**Selection from crystals of space group C2/c on the basis of formation energy**

The task is to find which of 12 crystals of space group C2/c has a formation energy of -1.5224 eV/atom, to within 0.0900 eV/atom. The formation energy is calculated for one candidate at a time with HSE06 in the unnamed plane-wave code. The table below lists the mean nearest-neighbour distance of every candidate, as obtained in earlier calculations.

```
candidate  mean nearest-neighbour distance (Å)
ScSbS2                                  2.5720
BaTiS4                                  2.3194
CaO2                                    1.7750
LaNbO4                                  1.9613
LaBiO4                                  2.0977
Ta2O5                                   1.8871
V2O5                                    1.6662
AuSbTe                                  2.7127
LaNbS4                                  2.4496
SrCoGe2O6                               1.8477
Ta2Se5                                  2.4213
ScBiS2                                  2.6064
```

For crystals of space group C2/c, previous results indicate that the formation energy is mostly higher where the mean nearest-neighbour distance is larger. The choice of the next candidate follows this trend.

We began with CaO2, which gives -1.9840 eV/atom. Next comes LaNbO4, chosen for its larger mean nearest-neighbour distance of 1.9613 Å because the last result was too low, and it yields -3.2722 eV/atom. The result for LaNbO4 moved away from the target, contrary to the rule of thumb, so the mean nearest-neighbour distance is not the only factor at work. Next comes AuSbTe, chosen for its larger mean nearest-neighbour distance of 2.7127 Å because the last result was too low, and it yields -0.1409 eV/atom. From the last two results, a linear estimate puts the target at a mean nearest-neighbour distance of roughly 2.3812 Å. Among those left, Ta2Se5 is nearest with 2.4213 Å. It yielded -0.6112 eV/atom. Since the value is too high, the search moves to a smaller mean nearest-neighbour distance and takes LaBiO4 (2.0977 Å), which yields -1.9722 eV/atom. The straight line through the two latest results meets the target at a mean nearest-neighbour distance of about 2.2046 Å. Among the remaining crystals BaTiS4, with 2.3194 Å, is closest, and its result is -1.4784 eV/atom. That identifies the crystal sought. The search is complete after six runs.